**Search for the strain along [010] under uniaxial stress that gives Ga2O3 (C2/m) a target volume per atom**

Sought: the strain along [010] under uniaxial stress at which the volume per atom of Ga2O3 (C2/m) reaches 10.90 Å³, within 0.01 Å³. This is answered by calculations with PET-OMat-S+D3(BJ) in UPET. Runs can be performed at the following settings only: -1, 0, +1 and +2 %.

At 0 %, the first result is 10.80 Å³. So far the result is too low. It is known that stretching a crystal usually gives it more volume. The next setting was therefore +2 %, which gave 10.89 Å³. This result lies within the tolerance, so no further runs are needed. Total: two runs.